Target density of states near the Fermi level of LaRu3Si2 (P6/mmm) reached through the biaxial strain in the (10-10) plane

The aim is a density of states near the Fermi level of 0.914 states/eV per atom for LaRu3Si2 (P6/mmm), within 0.005 states/eV per atom. The biaxial strain in the (10-10) plane required is searched for with PBEsol in Quantum ESPRESSO. Calculations are available for -1, 0, +1 and +2 % only.

At +1 %, the first run yields 0.953 states/eV per atom.

As the result is too high and its dependence on the setting is not yet known, -1 % is tried as a second point. It yields 0.879 states/eV per atom.

Linear estimation from the last two results gives about -0.1 %. At 0 %, the nearest setting available, 0.916 states/eV per atom is obtained.

The target is thus met within the tolerance after three runs.